We want the pressure that brings the lattice parameter a of AlCo (CsCl type) to 2.736 Å, with a tolerance of 0.003 Å. To find it, we run calculations with EAM in LAMMPS 22 Jul 2025 at several settings. Only the settings 0, 3, 6 and 12 GPa are open to us, so we work with these.

At 0 GPa, the first calculation gives 2.797 Å. The value so far is too high. Since pressure usually shortens the lattice parameters, the next setting should be 6 GPa. It gives 2.764 Å.

Drawing a straight line through the last two points, we expect the target near 11.1 GPa. We run the closest setting, 12 GPa, and get 2.735 Å. This meets the target of 2.736 Å within the tolerance, which took three runs in all.